**Which of the crystals of four elements reaches the wanted density**

We searched 17 crystals of four elements for one with a density of 4.7 g/cm³, to within 0.1 g/cm³. Candidates were calculated one after the other with rigid-ion Morse in LAMMPS. Before the search, the mean atomic mass of each candidate was already available. It is listed below.

| candidate | mean atomic mass (u) |
|---|---|
| Ba4Zr3SnO12 (P4/mmm) | 56.68 |
| ScAlSi2O7 (C2) | 21.83 |
| Mg2ZrTiO6 (Fm-3m) | 28.37 |
| BaZrFe2O6 (R3) | 43.62 |
| TiSiSn2O8 (P-1) | 36.78 |
| Mg4ScAlO7 (P6_3/mmc) | 21.63 |
| Ba3Zr2TiO9 (P4/mmm) | 52.42 |
| CaLi2SiO4 (I-42m) | 18.25 |
| Sr2ZrSnO6 (P4/mmm) | 48.12 |
| BaSr2Ti3O9 (P4/mmm) | 40.01 |
| SrCaZr2O6 (P4/mmm) | 40.61 |
| BaFe2SnO6 (R3) | 46.37 |
| MgZrTiO5 (Amm2) | 30.42 |
| SiGe2SnO8 (C2/c) | 35.00 |
| Mg3ZnGe2O8 (R-3m) | 29.40 |
| CaNiSi2O6 (C2/c) | 25.09 |
| Si4GeSnO12 (C222) | 27.54 |

The choice is guided by earlier results for crystals of four elements: those with a higher mean atomic mass mostly also have a higher density.

The first candidate is CaNiSi2O6, whose density comes out as 3.7 g/cm³.

The result falls short of the target, which points to a crystal with a higher mean atomic mass. For SiGe2SnO8, with 35.00 u, the value is 6.0 g/cm³.

The linear estimate based on the last two results is a mean atomic mass of about 29.40 u. We therefore calculated Mg3ZnGe2O8, whose mean atomic mass of 29.40 u is the closest among those left, and obtained 4.7 g/cm³.

This crystal therefore meets the requirement, and no further candidates need to be calculated.